## Adjustment of the volume per atom of TiV3O8 (P2/m) by pressure

The question addressed here is what pressure gives TiV3O8 (P2/m) a volume per atom of 9.378 Å³, within 0.030 Å³. It is answered by a sequence of r2SCAN calculations in VASP. Calculations are available only at the following settings: 0, 5, 10 and 15 GPa.

At 0 GPa, the initial calculation yields 9.968 Å³. So far the result is too high. It is known that pressure lowers the volume per atom. The search therefore moves to 10 GPa, which yields 9.594 Å³. From the last two runs, a linear estimate puts the target at about 15.8 GPa. Of the settings available, 15 GPa lies closest, and there the result is 9.398 Å³. This lies within the tolerance around the target of 9.378 Å³, and the search ends after three runs.